### Finding a crystal with a chosen band gap among crystals of space group Pm

The task is to find, among 10 crystals of space group Pm, a crystal whose band gap is 2.95 eV within 0.08 eV. The calculations use PBE in CP2K. They are done one candidate at a time. Structure relaxation was done separately, with PBEsol.

The table gives the known mean atomic mass of each candidate:

```
candidate     mean atomic mass (u)
AlGaSbP                         62
Co2NiPtSi4                      60
HfSiSn2O8                       48
K2TaNbO6                        45
Ni4Pt4Si5Ge3                    86
HfSi5Ge3C3                      48
ZrHf2CN2                        81
HfTi3O8                         38
Cu4BiAsP2S4                     61
InAlN2                          42
```

We know something from earlier results. In crystals of space group Pm, the band gap is mostly smaller when the mean atomic mass is higher. The search uses this.

Starting with HfSi5Ge3C3, we obtain 0.00 eV. Below the target, so we move to a lower mean atomic mass. HfTi3O8 (38 u) yields 2.96 eV. The target was 2.95 eV. This crystal meets it, so the search stops here.